Which of 14 crystals with the zinc-blende structure has a band gap of 1.399 eV, within 0.070 eV? Band gap is calculated one candidate at a time with r2SCAN+rVV10 in VASP 6.6.1. Geometries come from an earlier relaxation with PBE. Known mean atomic mass of the candidates:

```
candidate,mean atomic mass (u)
InN,64.4
SiGe,50.4
InP,72.9
AlP,29.0
InAs,94.9
HfN,96.2
GaAs,72.3
TiC,29.9
BP,20.9
AlAs,51.0
GeSn,95.7
BSb,66.3
BiSb,165.4
SnC,65.4
```

The choice is guided by earlier results for crystals with the zinc-blende structure: where the mean atomic mass is higher, the band gap is mostly smaller.

Start with BSb. Its band gap is 0.841 eV. That is too low, so the next candidate has a lower mean atomic mass: TiC, with 29.9 u. It gives 0.681 eV. TiC moved away from the target, against the rule of thumb, so mean atomic mass is not all that counts. The search continues. Since the value falls short of the target, the search moves to a lower mean atomic mass. BP, at 20.9 u, gives 1.426 eV. That meets the target. The search ends with this crystal after three runs.